### A target density among crystals that contain strontium

Which of 16 crystals that contain strontium has a density of 3.621 g/cm³, within 0.100 g/cm³? To find out, we run CHGNet 0.3.0 calculations in the chgnet package, one candidate per run. For every candidate, we already know the mean atomic mass, listed here:

\begin{tabular}{lrr}
\hline
candidate & structure & mean atomic mass (u) \\
\hline
SrS & rock salt & 60 \\
Sr2RhO4 & I4/mmm & 49 \\
Sr3Hf2O7 & I4/mmm & 61 \\
Sr2ZrTi2SnPb2O12 & I4mm & 54 \\
SrSnO3 & cubic perovskite & 51 \\
Sr2RuO4 & I4/mmm & 49 \\
SrHfO3 & Imma & 63 \\
SrCO3 & Pnma & 30 \\
BaSrTi2O6 & Pmm2 & 42 \\
Sr2CuWO6 & I4/m & 52 \\
SrCo2As2 & I4/mmm & 71 \\
SrNbO3 & Pnma & 46 \\
SrCdO2 & P4/mmm & 58 \\
SrZrAl2O6 & Imm2 & 33 \\
SrVO3 & cubic perovskite & 37 \\
SrCaHf2O6 & P4/mmm & 58 \\
\hline
\end{tabular}

Because earlier results for crystals that contain strontium show a higher mean atomic mass mostly paired with a higher density, the mean atomic mass guides which candidate to try. The first candidate is BaSrTi2O6, and it gives 5.352 g/cm³. The value is too high. A crystal with a lower mean atomic mass is taken next, SrZrAl2O6 (33 u), and gives 5.122 g/cm³. That is too high, so a crystal with a lower mean atomic mass comes next: SrCO3, with a mean atomic mass of 30 u. It gives 3.619 g/cm³. So the search is over, since this crystal is the one being looked for.